Target: a maximum zone-centre phonon frequency without LO shift of 209.52 cm⁻¹ for ZnPbSe2 (single layer), with a tolerance of 2.00 cm⁻¹. We vary the biaxial strain in its plane and calculate each case with PBE in VASP. The settings we can actually compute are 0, +1.5, +3 and +4.5 %, and no others.

We start at 0 % and get 235.57 cm⁻¹. The first run used an end of the available range and gave a value above the target. Only settings on one side remain, so +1.5 % is run next. It gives 221.69 cm⁻¹.

A straight line through the last two runs reaches the target at about +2.8 %. The nearest available setting is +3 %, and it gives 209.06 cm⁻¹. This is close enough to 209.52 cm⁻¹, within the tolerance. The search ends after three runs.